# Finding the strain along [0001] under uniaxial stress that gives ScInN2 (P-6m2) a target band gap

We looked for the strain along [0001] under uniaxial stress that brings the band gap of ScInN2 (P-6m2) to 1.093 eV (tolerance 0.010 eV), calculating with GLLB-SC in GPAW 26.7.0. The geometries used here come from an earlier relaxation with PBEsol. Only 0, +1.2, +2.4 and +3.6 % can be used as settings for the runs.

The first run, at 0 %, gives 1.030 eV.

The opening run used the end setting and fell short. Only one side of the range is left to try, so the next run uses +2.4 %, giving 1.167 eV.

The last two points, joined by a straight line, meet the target at about +1.1 %. We used +1.2 %, the nearest setting, which gives 1.099 eV.

That falls within the tolerance, which ends the search after three runs.

All runs are collected in the following table, in the order in which they were performed.

```json
[
  {"strain (%)": 0, "band gap (eV)": 1.030},
  {"strain (%)": 2.4, "band gap (eV)": 1.167},
  {"strain (%)": 1.2, "band gap (eV)": 1.099}
]
```